### A target maximum zone-centre phonon frequency without LO shift among crystals of space group P3m1 that contain iridium

Which of the 13 crystals of space group P3m1 that contain iridium has a maximum zone-centre phonon frequency without LO shift of 351.5 cm⁻¹, within 4.0 cm⁻¹, is found by calculating candidates in turn with PET-OMat-S in UPET. For each candidate, the mean nearest-neighbour distance is already available from previous calculations:

\begin{tabular}{lr}
\hline
candidate & mean nearest-neighbour distance (Å) \\
\hline
AlCuIr & 2.552 \\
CuPtIr & 2.645 \\
Co3IrRu3 & 2.550 \\
Co7Ir3 & 2.509 \\
Ni2CuIr3 & 2.581 \\
NiPtIr2 & 2.628 \\
NiAgIr2 & 2.622 \\
Al4Ir2Ru2Mo & 2.509 \\
Ni2AgIr3 & 2.589 \\
Co5Ag6Ir & 2.620 \\
Pd2Ir2SiGe & 2.480 \\
Co2AgIr & 2.527 \\
AlPtIr & 2.548 \\
\hline
\end{tabular}

Among crystals of space group P3m1 that contain iridium, a larger mean nearest-neighbour distance has mostly gone with a lower maximum zone-centre phonon frequency without LO shift in earlier results. The search uses this as a guide.

1. For AlPtIr, the first candidate, the calculated maximum zone-centre phonon frequency without LO shift is 403.4 cm⁻¹.
2. Too high, so a larger mean nearest-neighbour distance is chosen: Ni2AgIr3, at 2.589 Å. Result: 265.0 cm⁻¹.
3. A line through the last two points meets the target at a mean nearest-neighbour distance of about 2.563 Å. AlCuIr, with 2.552 Å, lies closest and yields 350.5 cm⁻¹.

This crystal meets the target 351.5 cm⁻¹ within the tolerance, so it is the one sought. The search ends after three runs.